This section determines, by calculation with PBEsol+D3(BJ) in SIESTA 5.4.2, the biaxial strain in the (110) plane that gives ZnSiAs2 (I-42d) a band gap of 0.93 eV to within 0.02 eV. Before these calculations, the structures were relaxed with HSE06. At settings other than -3.6, -2.4, -1.2 and 0 %, no runs could be done.

At -1.2 %, the first calculation yields 1.11 eV. As the value is too high and its dependence on the setting is not yet known, a second calculation is performed at -3.6 %. It yields 0.72 eV. By a linear estimate based on the last two runs, the target lies at about -2.3 %. The next run is therefore at -2.4 %, with the result 0.93 eV. The deviation from the target is now within the tolerance, and the search is concluded.